Using SIESTA with PBE, runs at several settings were made to find the pressure at which the lattice parameter b of Sr4ScNbSe8 (C2/m) is 5.03 Å, within 0.01 Å. Only the settings 0, 2, 4 and 6 GPa were available for the runs.

At 2 GPa, the first calculation gives 5.08 Å.

It is known that pressure usually shortens the lattice parameters. As the current value was too high, this pointed towards 6 GPa, and that run returned 5.00 Å.

From a linear estimate based on the last two runs, the target should be reached at about 4.5 GPa. Running at the nearest available setting, 4 GPa, gives 5.03 Å.

Since this result lies within the tolerance, the search was complete after three runs.